## Selecting from crystals of two elements by density

Among 14 crystals of two elements, the aim is a density of 7.382 g/cm³ within 0.200 g/cm³. Candidates are calculated one after another with SCAN in VASP.

The following table lists the known mean atomic mass of every candidate.

```
candidate,structure,mean atomic mass (u)
LuZn,CsCl type,120
ZnO,wurtzite,41
BaO2,Pnma,56
HgS2,Pa-3,88
CdTe,wurtzite,120
YSe,zinc blende,84
CdO,zinc blende,64
NiSi2,fluorite,38
SiGe7,P3m1,67
CdSe,NiAs type,96
TaAl,P4/mmm,104
CdTe,rock salt,120
InSn,CsCl type,117
TaAg3,P4/mmm,126
```

Since earlier results for crystals of two elements show a higher density mostly where the mean atomic mass is higher, the candidates are chosen with this in mind.

First comes ZnO, whose density comes out as 5.731 g/cm³. Too low. Moving to a higher mean atomic mass, the next choice is CdO (64 u), which yields 6.505 g/cm³. From a linear estimate through the last two results, the target lies near a mean atomic mass of 90 u. The closest remaining candidate is HgS2, at 88 u, which gives 6.605 g/cm³. This is too low, so a crystal with a higher mean atomic mass comes next: CdSe, whose mean atomic mass is 96 u. It gives 6.849 g/cm³. According to a straight line through the last two results, the target corresponds to a mean atomic mass near 113 u. InSn, whose mean atomic mass of 117 u is closest among those left, yields 7.268 g/cm³. The target of 7.382 g/cm³ is met within the tolerance by this crystal, and no further candidates are needed.